**The formation energy across crystals that contain tungsten and how to locate a target value**

We have 13 crystals that contain tungsten and want one with a formation energy of 0.6451 eV/atom, give or take 0.0500 eV/atom. The formation energy is calculated with PBEsol, using VASP, for one crystal at a time. The table below lists the mean nearest-neighbour distance of each candidate, taken from earlier calculations.

```
candidate        mean nearest-neighbour distance (Å)
Cu2Ir2W3Mo (Pm)                                 2.66
CoWMo2 (C2/m)                                   2.56
TiWCS (P-6m2)                                   2.23
TiWC (Cmmm)                                     2.06
NbW3CN3 (P3m1)                                  2.18
TiVWN3 (Imm2)                                   2.06
Ta2WN3 (P-6)                                    2.07
WSiO4 (I4_1md)                                  1.79
AgW3 (Fm-3m)                                    2.75
Hf3W2N5 (R-3m)                                  2.20
TaW2Mo (Cmm2)                                   2.72
LaWN3 (R3c)                                     2.03
TaW2B6 (P6/mmm)                                 1.97
```

For crystals that contain tungsten, earlier results give a useful rule: the mean nearest-neighbour distance and the formation energy mostly rise together, so a larger mean nearest-neighbour distance points to a higher formation energy. We let this guide the search.

We begin with TiWCS, which gives -0.7584 eV/atom. We fell short, so next comes AgW3, whose mean nearest-neighbour distance of 2.75 Å is larger. Its result is 0.6688 eV/atom. This crystal meets the target of 0.6451 eV/atom within the tolerance, so it is the one we were looking for. The search took two runs.